A search over crystals that contain oxygen for a chosen band gap

Our goal is a crystal with a band gap of 3.89 eV, within 0.20 eV, among 14 crystals that contain oxygen. With LDA in the unnamed code, we calculate one candidate at a time until we find one.

We can use the mean atomic mass, which is already known for all candidates, and which the table below lists.

```
candidate,mean atomic mass (u)
LaRuPO (P4/nmm),71.7
HfO2 (Pnma),70.2
Al2O3 (R-3c),20.4
Al2O3 (P-3m1),20.4
Na2MoO4 (spinel),29.4
SrO (CsCl type),51.8
SnO2 (I4_1/amd),50.2
Sr2IrO4 (I4_1/acd),61.6
BaTiO3 (C222_1),46.6
LaZnSbO (P4/nmm),85.5
RbOH (Cmc2_1),34.2
SnO (Pmn2_1),67.4
Al2O3 (Cm),20.4
MgZnO2 (R-3m),30.4
```

Earlier results for crystals that contain oxygen show that those with a higher mean atomic mass mostly have a smaller band gap, and we use this to guide the choice of candidates.

We start with SnO2, whose band gap comes out as 1.73 eV.

That falls short of the target, so we move to Na2MoO4, which has a lower mean atomic mass of 29.4 u. The calculation gives 4.50 eV.

From the last two results, a linear estimate gives a mean atomic mass of roughly 34.0 u. Among the candidates left, RbOH is nearest with 34.2 u. The result is 3.83 eV.

That makes this crystal the one sought, and no further candidates need to be checked.